The aim is to set the biaxial strain in the (0001) plane so that GeSb4Te7 (P-3m1) reaches a volume per atom of 33.10 Å³, to within 0.04 Å³. Calculations with rVV10 in VASP are used for this. The available settings are -2.4, -1.6, -0.8 and 0 %. No others can be run.

A first calculation at 0 % gives 33.32 Å³.

The current value is too high. It is known that stretching a crystal usually gives it more volume. This points towards −1.6 %, which gives 32.83 Å³.

On a straight line through the last two results, the target lies at about −0.72 %. At −0.8 %, the nearest available setting, we get 33.08 Å³.

That lies within the tolerance. The search is complete after three runs.